Target: a Debye temperature of 298.73 K, give or take 4.00 K. Candidates: 11 crystals of space group I-42m that contain sulfur. Method: r2SCAN in VASP, one crystal per run.

From earlier calculations, the volume per atom of each candidate is already known:

```
candidate  volume per atom (Å³)
AlCd2AgS4                 23.26
Mg2AlCuS4                 20.40
AlGaAg2S4                 21.26
Mg2ScCuS4                 21.79
ScGaAg2S4                 22.80
NbCu3S4                   18.67
BeAg2GeS4                 19.73
BeAg2SnS4                 21.12
Cu2HgSiS4                 19.20
BeAg2PbS4                 21.83
GaAgHg2S4                 23.77
```

Among crystals of space group I-42m that contain sulfur, a larger volume per atom has mostly gone with a lower Debye temperature in earlier results, so the search uses that.

First candidate: ScGaAg2S4. Its Debye temperature comes out at 207.40 K. The result is below the target, so we move to a smaller volume per atom. BeAg2GeS4 has 19.73 Å³ and gives 299.32 K. So this is the crystal we were looking for.